For Pb2SeS (C2/m), the share of Pb replaced by Al was sought at which the lattice parameter a equalled 13.7867 Å to within 0.0400 Å. The lattice parameter a was calculated with PBEsol using VASP. No settings other than 0, 6.25, 12.5 and 25 % could be used for the runs.

Starting at 6.25 %, the calculation gave a value of 14.0449 Å. The value was above the target. To establish the direction of change, a second run was made at 12.5 %, and it gave 13.7892 Å. This value satisfied the tolerance set for the target, and the search finished after two runs in total.